For BP (wurtzite), where does the minimum direct gap hit 0.7 eV, to within 0.1 eV, as we vary the thickness of a film with (11-20) faces? We find out with PBE+D3(BJ) in Quantum ESPRESSO 7.5. All crystal structures had been relaxed with LDA before these calculations were run. Keep in mind, though, that runs are possible at 4.7, 6.3, 7.9 and 9.5 Å and nowhere in between.

Our opening run at 6.3 Å yields 1.4 eV.

That's above the target. Since one run can't tell us the direction, we add a run at 4.7 Å, which gives 0.7 eV. That result is within the tolerance, and the search ends.